## Matching a wanted Debye temperature within crystals that contain cobalt

The search covers 11 crystals that contain cobalt. Target: a Debye temperature of 298.78 K, within 10.00 K. Each candidate is calculated in turn, with PET-OMat-S in UPET 0.3.1. Earlier calculations supply the mean nearest-neighbour distance for each candidate. The table below gives them.

| candidate | structure | mean nearest-neighbour distance (Å) |
|---|---|---|
| Co5Ag6Ir | P3m1 | 2.620 |
| Co2P | antifluorite | 2.232 |
| Co3IrW2 | R-3m | 2.509 |
| CoCuPdPt | Pmmm | 2.635 |
| Co2PdPt | Cmmm | 2.655 |
| Co5CuPt2 | P3m1 | 2.525 |
| CoNiPt6Si8 | Cm | 2.367 |
| Hf3ZnGa3Co2 | P-6 | 2.559 |
| MnCoC2O6 | R-3 | 1.475 |
| Li2TiCoAs2 | P-4m2 | 2.562 |
| CoPd2Si6 | P-3m1 | 2.402 |

Among crystals that contain cobalt, a larger mean nearest-neighbour distance mostly goes with a lower Debye temperature. Earlier results show this. The choice of candidate follows it. The first candidate is CoPd2Si6. Its Debye temperature comes out at 364.68 K. That is too high. The next candidate has a larger mean nearest-neighbour distance: CoCuPdPt, at 2.635 Å. It gives 305.50 K. CoCuPdPt meets the target with 305.50 K. The search took two runs.